Goal: find the biaxial strain in the (001) plane at which In2AsP (P-4m2) has a volume per atom of 28.2 Å³ (±0.1 Å³). All runs used PBE in GPAW 26.7.0. Runs are only available at -3, -1.5, 0, +1.5 and +3 %.

Starting at 0 %: 27.8 Å³. So far the result is too low. Because stretching a crystal usually gives it more volume, the setting moves to +3 %, which gives 28.5 Å³. The last two runs, joined by a straight line, put the target near +1.7 %. The closest available, +1.5 %, gives 28.2 Å³. This is within the tolerance, and the search is done.